This search asks which of 11 crystals that contain cobalt has a net spin moment per atom of 2.0 μB to within 0.1 μB. Candidates are calculated one by one with rSCAN, using GPAW. All calculations start from structures relaxed with PBEsol.

From earlier calculations, the candidates have the following densities of states near the Fermi level.

```
candidate   structure  DOS within 0.2 eV of the Fermi level (states/eV per atom)
CoGe             R-3m                                                      0.736
Fe2CoPt          Pmmm                                                      0.865
Co2NCl           P3m1                                                      0.652
FeCoNiPt         Pmmm                                                      0.486
Co3W       Cu3Au type                                                      0.339
Co3Mo      Cu3Au type                                                      0.521
Co3Se4           C2/m                                                      0.460
CoNiPtRu         Pmmm                                                      0.642
AlCo             R-3m                                                      0.782
Al7Co           P-6m2                                                      0.391
CoAg          WC type                                                      0.488
```

Among crystals that contain cobalt, a higher density of states near the Fermi level has in earlier results mostly gone with a larger net spin moment per atom, and we use this to pick the next candidate.

For Co3Se4, the first candidate, the net spin moment per atom is 0.2 μB. The result is below the target. Next is Fe2CoPt, with a higher density of states near the Fermi level of 0.865 states/eV per atom, which gives 2.0 μB. This is the crystal we were after, which ends the search after two runs.